Setting the density of Si2GeN4 (P2_1/m) by adjusting the biaxial strain in the (001) plane

At what biaxial strain in the (001) plane does Si2GeN4 (P2_1/m) reach a density of 3.84 g/cm³, to within 0.01 g/cm³? Calculations with GFN1-xTB in tblite answer this. The runs are restricted to -3, -2, -1 and 0 %. No other settings can be used.

We start at 0 %, which gives 3.71 g/cm³.

So far the result is too low, and we know that stretching a crystal usually lowers its density. That points to -2 % as the next setting. It gives 3.79 g/cm³.

The linear estimate based on the last two results is about -3.2 %, so the next run is at -3 %, the nearest available setting. It gives 3.84 g/cm³.

The result lies within the tolerance, which ends the search after three runs.